The question is which of 10 films that contain potassium has an ionisation energy of 5.445 eV, within 0.100 eV. The ionisation energy is calculated with r2SCAN in the unnamed plane-wave code, one candidate at a time. For each candidate, the band gap is known from earlier calculations and appears in the following table.

\begin{tabular}{lrrr}
\hline
candidate & crystal structure & film & band gap (eV) \\
\hline
KAuS(100) & Cmcm & 6.3 Å & 2.488 \\
K2Na3Cl5(100) & I4/mmm & 8.4 Å & 5.073 \\
KAg2AsO4(100) & I-42m & 11.8 Å & 1.000 \\
KAgSiO3(001) & C2/c & 7.5 Å & 2.730 \\
K3Ag2Cl5(110) & – & 11 Å, Ag at the surface & 2.833 \\
K2TiF6(10-10) & P-3m1 & 14.8 Å & 5.427 \\
K2NaAlF6(110) & Fm-3m & 5.7 Å & 6.335 \\
KNa2SbS4(001) & I-42m & 7.8 Å & 2.879 \\
KClO3(11-20) & R3m & 17.1 Å & 5.653 \\
KYF4(11-20) & – & 8 Å, K at the surface & 7.239 \\
\hline
\end{tabular}

The choice is guided by earlier results for films that contain potassium: in these, a larger band gap mostly comes with a higher ionisation energy.

First, K2TiF6(10-10) is calculated, giving an ionisation energy of 7.833 eV. Since the result exceeds the target, the next choice is KAg2AsO4(100), whose band gap of 1.000 eV is smaller. It yields 5.466 eV. This crystal is the one sought, which ends the search after two runs.